The task is to bring the lattice parameter c of SiGe2C (Pmn2_1) to 4.815 Å, within 0.020 Å, by changing the share of Ge replaced by Sn. Each run is a PBEsol calculation in GPAW. We can only run the calculation at 0, 37.5, 50, 87.5 and 100 %. No other settings are available.

We start at 50 %. The result is 5.030 Å. Too high. With only one point, the direction is unclear. A run at 37.5 % gives 4.976 Å.

Fit a straight line to the last two points. It predicts the target at about 0 %. So we try 0 %, which gives 4.825 Å. This meets the target. At 0 %, the value is 4.825 Å. The search took three runs.

The table below lists all runs in the order they were made.

| share replaced (%) | c (Å) |
|---|---|
| 50 | 5.030 |
| 37.5 | 4.976 |
| 0 | 4.825 |